Calculations with r2SCAN, run in VASP, were set up to find the biaxial strain in the (010) plane at which the density of Si2Ge7Sn3 (Cm) reached 5.007 g/cm³, give or take 0.020 g/cm³. Only a fixed set of settings was available for the simulations: -2, -1, 0, +1 and +2 %.

Starting at +2 %, the calculation returned 4.929 g/cm³.

The value so far was too low. Since stretching a crystal usually lowers its density, the next run used 0 %, which gave 5.078 g/cm³.

According to a linear estimate from the last two points, the target lay at about +1.0 %. The run at +1 %, the nearest setting, gave 4.998 g/cm³.

That was close enough to 5.007 g/cm³, and the search ended after three runs.